This part asks at which biaxial strain in the (001) plane the band gap of Si3Ge (P-4m2) comes to 0.39 eV, with a tolerance of 0.01 eV. To answer this, calculations were run with SCAN in GPAW 26.7.0. For the relaxation of the crystal structures, r2SCAN was used, a different method from the one behind these values. Only a fixed set of settings is available for the runs, namely -2.4, -1.6, -0.8 and 0 %.

The value at 0 %, the first setting tried, is 0.58 eV. Since the first result was too high and it came from the setting at the very end of the range, the search had to move in the only direction left. This led to -0.8 %, which gave 0.49 eV. The last two results suggest, using a straight line, that the target lies at about -1.69 %. The run at -1.6 %, the nearest available setting, gives 0.39 eV. This is within the tolerance of the target, so the search ends here.

To make the steps easier to follow, every run described above is listed in the table below in the order it was made.

\begin{tabular}{lr}
\hline
strain (\%) & band gap (eV) \\
\hline
0 & 0.58 \\
-0.8 & 0.49 \\
-1.6 & 0.39 \\
\hline
\end{tabular}